We look for a crystal with a band gap of 1.2 eV, give or take 0.1 eV, among 10 crystals that contain magnesium. The calculations use LDA in Elk and are done for one candidate at a time. A relaxation with PBEsol preceded these calculations and provided the crystal structures.

We already know the mean atomic mass of all candidates:

```
candidate  structure  mean atomic mass (u)
MgO        rock salt                    20
LiMgPdSn       F-43m                    64
MgZnAg2      Heusler                    76
LiMgPtSn       F-43m                    86
MgZn3S4         P3m1                    44
CaMgAsBr        Pmm2                    55
CsMg4As2P     P4/mmm                    51
MgGeN2          R-3m                    31
MgZnO2        P4/mmm                    30
MgAlRh2      Heusler                    64
```

Among crystals that contain magnesium, a higher mean atomic mass mostly goes with a smaller band gap, according to earlier results. This helps us choose the next candidate.

Starting with LiMgPdSn, we find a band gap of 0.0 eV.

The result is below the target. The next candidate should have a lower mean atomic mass, so we take MgZn3S4 (44 u) and obtain 2.1 eV.

The result is above the target. The next candidate should have a higher mean atomic mass, so we take CaMgAsBr (55 u) and obtain 0.9 eV.

Drawing a straight line through the last two points, we expect the target near a mean atomic mass of 52 u. The closest remaining candidate is CsMg4As2P, at 51 u, which yields 1.2 eV.

Since this crystal meets the target, the search is finished after four runs.